# Matching a required surface energy within films with (100) faces that contain molybdenum

For 9 films with (100) faces that contain molybdenum I look for a surface energy of 3.0 J/m², allowing 0.1 J/m². The surface energy is calculated in MACE with MACE-MPA-0, one candidate after another. Earlier calculations give the following values of mean nearest-neighbour distance for the candidates.

<table>
<tr><th>candidate</th><th>crystal structure</th><th>film</th><th>mean nearest-neighbour distance (Å)</th></tr>
<tr><td>WMo(100)</td><td>Cmmm</td><td>9.5 Å</td><td>2.6868</td></tr>
<tr><td>MoSiGe(100)</td><td>Pnma</td><td>6.2 Å</td><td>2.5307</td></tr>
<tr><td>ReMo4(100)</td><td>C2/m</td><td>6.4 Å</td><td>2.5990</td></tr>
<tr><td>Ti2Mo5(100)</td><td>C2/m</td><td>9.8 Å</td><td>2.6684</td></tr>
<tr><td>WMoN(100)</td><td>I-4m2</td><td>4.2 Å</td><td>2.0988</td></tr>
<tr><td>Nb2Mo3(100)</td><td>C2/m</td><td>13.0 Å</td><td>2.6827</td></tr>
<tr><td>TaWMo(100)</td><td>Fmm2</td><td>7.9 Å</td><td>2.6571</td></tr>
<tr><td>CoMoSi(100)</td><td>Pnma</td><td>9.1 Å</td><td>2.3270</td></tr>
<tr><td>NbW2Mo2(100)</td><td>C2/m</td><td>19.6 Å</td><td>2.7253</td></tr>
</table>

I choose candidates with the help of earlier results for films with (100) faces that contain molybdenum: in these, the mean nearest-neighbour distance and the surface energy mostly rise together, so a larger mean nearest-neighbour distance points to a higher surface energy. For WMo(100), the first candidate, the result is 3.6 J/m². Too high. I therefore pick MoSiGe(100), whose mean nearest-neighbour distance is smaller at 2.5307 Å, and obtain 1.8 J/m². On a straight line through the last two results the target lies at a mean nearest-neighbour distance of about 2.6348 Å, so I go to TaWMo(100), which comes nearest among the rest at 2.6571 Å. It yields 3.5 J/m². From the last two results, a straight line points to a mean nearest-neighbour distance of about 2.6199 Å. I take ReMo4(100), whose mean nearest-neighbour distance of 2.5990 Å is the closest remaining, and get 3.0 J/m². The search is complete after four runs, since this is the crystal sought.